### Finding a crystal with a given volume per atom among crystals of space group P-3m1

Of 16 crystals of space group P-3m1, one was sought with a volume per atom of 29.20 Å³, within 0.70 Å³. The volume per atom was calculated candidate by candidate, using PBE in VASP 6.6.1.

Before the runs, the mean atomic mass of all candidates was available, as follows.

```
candidate  mean atomic mass (u)
Bi6Te                       197
Ti2H3                        20
Y2Si3O                       46
Be2Cd2O                      52
LiPb2                       140
NaLi3S2                      18
Ru2C                         71
Ca2S3                        35
Cd2Te3                      122
ZrGa2Se2                     78
Cd2HgTe3                    135
CuAu2Cl3                     94
CaSi2Sb2                     68
Ru3B2                        65
Cu5Mo                        69
Bi3F2                       133
```

Earlier results for crystals of space group P-3m1 showed that those with a higher mean atomic mass mostly had a larger volume per atom. This guided the choice of candidates. A first calculation on Ca2S3 gave a volume per atom of 23.92 Å³. The last result was below the target. Next was CaSi2Sb2, chosen for its higher mean atomic mass of 68 u, and it gave 25.62 Å³. A linear estimate gave a mean atomic mass of about 137 u for the target. Among the remaining crystals, Cd2HgTe3 (135 u) came nearest. It gave 28.88 Å³. That matched the target of 29.20 Å³ within the tolerance, and the search among crystals stopped here.